From a set of 10 crystals of space group R3m, a crystal with a volume per atom of 26.90 Å³, allowing a deviation of 0.50 Å³, is to be found. Each candidate is calculated individually in Quantum ESPRESSO at the PBE level. Known values of the mean atomic mass for the candidates are collected in the table below.

```
candidate    mean atomic mass (u)
Mg2BeHg2Te5                 109.7
AgNO3                        34.0
BaHfSiCl                     94.8
CuSbS2                       62.4
MgSnN2                       42.8
AlGaSbP                      62.4
HfTi3VN5                     44.3
Ga4As3P                      66.8
Zn4CdSe5                     76.9
NbWSiC                       79.2
```

In earlier results for crystals of space group R3m, the volume per atom is mostly larger when the mean atomic mass is higher. The selection of candidates is based on this.

As the first candidate, Mg2BeHg2Te5 is calculated, and its volume per atom comes out as 33.13 Å³.

The last result exceeds the target. A candidate with a lower mean atomic mass is therefore calculated: BaHfSiCl (94.8 u), which yields 26.95 Å³.

With this result inside the tolerance, the crystal is identified as the one sought, after two runs.